Selecting by density from a set of crystals of space group P-3m1

Problem: among 9 crystals of space group P-3m1, find one with a density within 0.3 g/cm³ of 10.1 g/cm³. Method: PBEsol, in VASP 6.6.1, calculating one candidate after another. To guide the search, we use the mean atomic mass of each candidate, which is already available:

```
candidate    mean atomic mass (u)
Nb4BCO2                     53.31
Rb2Al2Sb2O7                 44.65
HfAu2PbO4                  105.45
Li2MnO2                     20.16
Cu2Pt                      107.39
Al2GaInS6                   43.09
AlInAs2                     72.91
Ti4GaSn                     63.32
VCrSe2                      65.22
```

For crystals of space group P-3m1, earlier results suggest that the density tends to be higher when the mean atomic mass is higher. We let this guide the search. Starting with Rb2Al2Sb2O7, we find a density of 4.1 g/cm³. This is too low, so we turn to a crystal with a higher mean atomic mass: HfAu2PbO4, with 105.45 u. It gives 10.9 g/cm³. This is too high, so we turn to a crystal with a lower mean atomic mass: AlInAs2, with 72.91 u. It gives 5.9 g/cm³. After three runs, the search ends without finding the crystal. The rule we followed and the values already computed point to a mean atomic mass somewhere between 72.91 u and 105.45 u. None of the remaining candidates lies in that window. Of all the results, that of HfAu2PbO4 came closest, at 10.9 g/cm³.